We look for the biaxial strain in the (0001) plane at which the maximum zone-centre phonon frequency without LO shift of AlBPN (P3m1) reaches 846.2 cm⁻¹ within 2.0 cm⁻¹, and answer this with PBE calculations in VASP 6.6.1. Calculations are possible at -3, -2, -1 and 0 % and at no intermediate or further settings.

A first calculation at 0 % gives 827.1 cm⁻¹. A first result below the target at the outermost setting leaves only one direction open. The search therefore turns to -2 % and finds 845.4 cm⁻¹. The result meets the target within the tolerance, and the search stops after two runs.